Target mean nearest-neighbour distance for AlAgO2 (R-3m): search over share of Al replaced by Sc

The aim is to find the share of Al replaced by Sc at which the mean nearest-neighbour distance of AlAgO2 (R-3m) reaches 2.1045 Å, within 0.0060 Å. This is determined by calculations with MACE-MPA-0+D3(BJ) in MACE. Calculations are available only at the following settings: 0, 33.3, 66.7 and 100 %.

The search starts at 66.7 %, with a result of 2.0074 Å.
The value is too low. One run does not indicate the direction, so a second run follows at 33.3 %, giving 1.9959 Å.
Moving in the opposite direction, the next run at 100 % gives 2.1051 Å, as the previous step led away from the target.
This lies within the tolerance of the target value, and the search ends here.